Exercise: at which share of Cs replaced by Na does the density of CsF (rock salt) reach 3.782 g/cm³, within 0.100 g/cm³? Calculations with PBEsol in SIESTA answer this. Only the settings 0, 25, 50, 75 and 100 % can be used for runs.

At 0 %, the first run gives 4.864 g/cm³. An end setting was used first and its value is too high. Only one side is left to search, and 50 % comes next, with 3.745 g/cm³. The result meets the target 3.782 g/cm³ within the tolerance, so no further run is needed. Between the runs, an interpolation puts exactly 3.782 g/cm³ at about 48.3 %.